# Protocol: finding a chosen band gap within a set of crystals that contain beryllium

Target: a band gap of 3.211 eV, within 0.100 eV, among 15 crystals that contain beryllium. Method: optB88-vdW in SIESTA 5.4.2, one candidate per run. The mean atomic mass of each candidate is already known and is listed below.

| candidate | structure | mean atomic mass (u) |
|---|---|---|
| BeSe | zinc blende | 44.0 |
| La2BeP2Te | P-6m2 | 79.4 |
| BeNi | CsCl type | 33.9 |
| BeCu4O6 | R-3m | 32.7 |
| ZnBeO2 | P3m1 | 26.6 |
| Be4SeS3 | P-43m | 26.4 |
| Li2BeSiO4 | Pc | 14.4 |
| ZnBeSe2 | P3m1 | 58.1 |
| Be2CdHgS4 | P3m1 | 57.4 |
| BeAgPt2 | Heusler | 126.8 |
| BeAg4O6 | R-3m | 48.8 |
| BeGaPt2 | Heusler | 117.2 |
| BeS | zinc blende | 20.5 |
| ZnBeO2 | Pmn2_1 | 26.6 |
| BeAu2 | I4/mmm | 134.3 |

A guide for the search comes from earlier results for crystals that contain beryllium. Within this group, a higher mean atomic mass mostly goes with a smaller band gap.

The first candidate is ZnBeO2 (P3m1), with a band gap of 2.308 eV. Since the value is too low, the next crystal should have a lower mean atomic mass. The choice is Li2BeSiO4, at 14.4 u, and it yields 6.011 eV. The straight line through the two latest results reaches the target at a mean atomic mass near 23.6 u, so Be4SeS3, at 26.4 u the nearest remaining choice, is calculated next. It gives 2.768 eV. The value is too low, so the search turns to a lower mean atomic mass: BeS, at 20.5 u, gives 3.238 eV. With this the search is complete. This crystal meets the target of 3.211 eV within the tolerance.